At which biaxial strain in its plane does the band gap of InBiSe3 (single layer) come to 1.77 eV, within 0.02 eV? I tried to answer this with HSE06@PBE calculations in GPAW. The geometries were relaxed beforehand, using PBE. Only the following settings could be computed: -1.6, -0.8, 0, +0.8 and +1.6 %.

At 0 %, the result is 1.70 eV. The result is too low, and I do not yet know which way to turn. At +1.6 %, I get 1.54 eV. Fitting a straight line to the last two runs points to about -0.70 %. The nearest setting, -0.8 %, gives 1.78 eV. That result lies within the tolerance, so three runs were all it took.